**Screening single layers by in-plane Young's modulus**

Which of 11 single layers had an in-plane Young's modulus of 60.70 N/m, within 5.00 N/m? We calculated one candidate after another with PBEsol in VASP 6.6.1.

The table below lists the mean nearest-neighbour distance of each candidate from earlier calculations.

| candidate | mean nearest-neighbour distance (Å) |
|---|---|
| Cs2S | 3.34 |
| Bi | 2.97 |
| SbAsTeSe2 | 2.76 |
| ZnBr2 | 2.60 |
| KF | 2.60 |
| Al2BN3 | 1.58 |
| AlB2N3 | 1.52 |
| FeCl2 | 2.42 |
| ZnCl2 | 2.45 |
| Mo2Se3S | 2.45 |
| ZnI2 | 2.82 |

We relied on a trend seen earlier for single layers, where those with a larger mean nearest-neighbour distance mostly had a lower in-plane Young's modulus.

For the first candidate, ZnBr2, the in-plane Young's modulus came out as 34.48 N/m.

The result was below the target, so FeCl2 came next, at a smaller mean nearest-neighbour distance of 2.42 Å. It gave 41.39 N/m.

This was too low, so the next candidate had a smaller mean nearest-neighbour distance: Al2BN3, at 1.58 Å. It gave 147.93 N/m.

The search ended without a match. Going by the results so far and the rule that guided the search, the wanted crystal should have had a mean nearest-neighbour distance between 1.58 Å and 2.42 Å, but none of the untried candidates fell in that range. The closest result was that of FeCl2, at 41.39 N/m.